Goal of this workflow: among 9 point defects in crystals that contain antimony, find one whose change in volume per atom is within 0.100 % of -0.992 %. The candidates are calculated one at a time in the unnamed code at the PBEsol level. From earlier calculations, the distance to the site's neighbours of every candidate is already known:

```
candidate,crystal structure,defect,mean distance to neighbours (Å)
Na2BiSbO4,C2,"F-doped, cell of 32 atoms",2.35
EuZn2Sb2,P-3m1,"In-doped, −2% biaxial strain in the (0001) plane, cell of 30 atoms",2.82
AlSb,zinc blende,"As-doped, cell of 54 atoms",2.77
GaInSb2,R3m,"Cd-doped, cell of 32 atoms",2.74
AlGaInSb3,Cm,"Ge-doped, cell of 36 atoms",2.54
InSb,zinc blende,"Mo-doped, cell of 32 atoms",2.62
Ga6Sb3As2P,Cm,"Si-doped, cell of 24 atoms",2.40
ZnSnSb2,I-42d,"Ge-doped, cell of 40 atoms",2.68
CdSbO3,R3,"Al-doped, cell of 40 atoms",2.02
```

In earlier results for point defects in crystals that contain antimony, the change in volume per atom was mostly larger where the distance to the site's neighbours was larger. We use that to pick the next candidate. For Si-doped Ga6Sb3As2P, the first candidate, we get -2.777 %. Since we fell short, the next choice is As-doped AlSb, with a larger distance to the site's neighbours of 2.77 Å. Its result is 0.459 %. Going by a straight line through the last two points, the target should sit at a distance to the site's neighbours of about 2.60 Å. The best match still available is Mo-doped InSb, with 2.62 Å. Its result is -1.113 %. From the last two results, a linear estimate gives a distance to the site's neighbours of about 2.63 Å. Ge-doped ZnSnSb2, at 2.68 Å, is the closest remaining candidate, and the calculation gives -0.941 %. That matches -0.992 % within the tolerance, so this crystal is the one, found after four runs.